The aim is to find, among 12 crystals that contain indium, a crystal whose Debye temperature is 539.92 K within 20.00 K. We calculate one candidate after another, using PET-MAD-S 1.6 in UPET.

The table below gives the volume per atom for each candidate, as obtained in earlier calculations.

```
candidate           volume per atom (Å³)
Ga2InN3 (P-3m1)                    10.45
Zr3HfIn4N8 (I4mm)                  12.41
Sc2InN3 (I4/mmm)                   11.76
MgIn2As (Cm)                       24.92
Al2GaIn2P5 (R3m)                   22.49
AlIn5As6 (P-4m2)                   27.41
Al3In2Sb2P3 (Cm)                   25.91
In8Sb3P5 (Pm)                      28.95
GaInTl2Se4 (I-42m)                 27.80
Sc3In2N5 (Immm)                    11.80
GaIn2As2P (I-4m2)                  25.63
In4SbP2N (Cm)                      24.55
```

For crystals that contain indium, earlier results suggest that the Debye temperature is mostly lower where the volume per atom is larger. We let this guide the search. Starting with In4SbP2N, we get 266.32 K. The value is too low. Sc3In2N5 has a smaller volume per atom, namely 11.80 Å³, so it comes next, giving 657.30 K. The result is above the target, so we pick a crystal with a larger volume per atom. Zr3HfIn4N8, at 12.41 Å³, gives 537.18 K. Zr3HfIn4N8 meets the target with 537.18 K, after three runs.